# Search among crystals that contain potassium for a given effective hole mass

The task is to find, among 16 crystals that contain potassium, one with an effective hole mass of 1.158 mₑ to within 0.100 mₑ. Candidates are calculated one by one with mBJ in VASP 6.6.1. Before these calculations, the structures were relaxed with PBEsol. For each candidate, the band gap has already been calculated. The values are as follows.

| candidate | structure | band gap (eV) |
|---|---|---|
| CsKMg2F6 | Fm-3m | 10.141 |
| KBe2BO3F2 | R32 | 10.124 |
| KScHf2O6 | Amm2 | 4.783 |
| K4AgAuSbAs | Cm | 1.831 |
| KCu6AgO4 | R-3m | 1.202 |
| K2Ag2TeSe | P4mm | 1.958 |
| CsKAg2O2 | Immm | 2.623 |
| KLaHf2O6 | Amm2 | 3.846 |
| K2ZnS2O6 | R-3m | 6.951 |
| K3Ca2Cl7 | I4/mmm | 6.708 |
| KYHf2O6 | Amm2 | 5.522 |
| K2Sn2Se5 | C2/c | 1.542 |
| KHf2BiO6 | Amm2 | 4.962 |
| KYSO | P2/m | 3.520 |
| K3LiGe4 | Pnma | 1.849 |
| K2SnSe3 | P-1 | 2.576 |

The choice is guided by earlier results for crystals that contain potassium, in which a larger band gap is mostly accompanied by a larger effective hole mass. The search begins with K2Ag2TeSe, which gives 0.689 mₑ. The result falls short of the target. The next candidate is therefore CsKAg2O2, whose band gap is larger at 2.623 eV, and it yields 1.766 mₑ. From the last two results, a linear estimate suggests a band gap of about 2.248 eV. The remaining candidate nearest to this is K2SnSe3 (2.576 eV), giving 1.212 mₑ. This crystal meets the target within the tolerance and is the one sought, found after three runs.